Of 9 crystals of four elements, one was sought with a band gap of 2.630 eV, within 0.200 eV. The band gap was calculated candidate by candidate, using LDA in CP2K 2026.2. Structures used here came from an earlier relaxation with PBEsol. Listed below is the mean atomic mass of each candidate, known in advance.

```
candidate     structure  mean atomic mass (u)
Ti2AlNi2Sb          R3m                 60.31
ZnCdSn2O6            R3                 51.12
YGa4BN6            P3m1                 38.55
Ga2In2AsN3         Pmm2                 60.75
CaH12Cl2O6         P321                 10.43
Cu6Hg3As4S12         R3                 66.70
Y2ScAlO6            R-3                 34.57
Zn3CdAg3Sn         Pmm2                 93.86
Al2Ga2AsP3           Pm                 45.16
```

Guide for the choice: in earlier results for crystals of four elements, those with a higher mean atomic mass mostly had a smaller band gap. Run 1 was on Ti2AlNi2Sb. The band gap came to 0.506 eV. Since the value was too low, the next candidate needed a lower mean atomic mass. Y2ScAlO6, at 34.57 u, was run and gave 4.327 eV. A linear estimate gave a mean atomic mass of about 46.00 u for the target. Among the remaining crystals, Al2Ga2AsP3 (45.16 u) came nearest. It gave 1.224 eV. Linear estimate from the last two results: target at a mean atomic mass of about 40.36 u. Closest remaining candidate was YGa4BN6 (38.55 u). Result: 1.632 eV. The search ended without a match. The results so far and the rule guiding the search indicated that the wanted crystal should have a mean atomic mass between 34.57 u and 38.55 u, but none of the untried candidates fell in that range. The closest result was that of YGa4BN6, at 1.632 eV.